Selecting crystals that contain nitrogen by their density: a worked example

Which of 13 crystals that contain nitrogen has a density of 8.3 g/cm³, within 0.2 g/cm³? The density is calculated for one candidate at a time with PBEsol in VASP.

For every candidate, the mean atomic mass is already known. It is listed in the table below.

```
candidate	structure	mean atomic mass (u)
TiNbN2	P4/mmm	42
Gd2TiN3	Immm	67
AlIn2B3N6	Cm	31
KAu2BN2	I4/mmm	79
HfNb2MoN4	Pmm2	65
YIn7N8	Cmmm	63
MnCu2N2	P-3m1	42
HfMo2N3	P-3m1	69
TiMo2CN2	P-3m1	47
ScAlGa2N4	Pm	33
AlGa3InAs4N	Cm	66
HfSiGe4N8	R3m	44
Sc4Al3GaIn2N10	Cm	35
```

For crystals that contain nitrogen, earlier results give a useful rule: when the mean atomic mass is higher, the density is mostly higher too. The choice below follows this rule. Candidate 1 is KAu2BN2, with a calculated density of 8.7 g/cm³. The result is above the target. The next choice is a crystal with a lower mean atomic mass: HfMo2N3, at 69 u. It gives 11.0 g/cm³. HfMo2N3 gives a result further from the target, although the rule of thumb suggested otherwise. Other factors besides the mean atomic mass play a role. The search continues. To lower the result, we choose a lower mean atomic mass. The candidate TiMo2CN2 (47 u) gives 7.9 g/cm³. The result is below the target. The next choice is a crystal with a higher mean atomic mass: YIn7N8, at 63 u. It gives 8.2 g/cm³. This crystal meets the target of 8.3 g/cm³ within the tolerance. The search ends here, after four runs.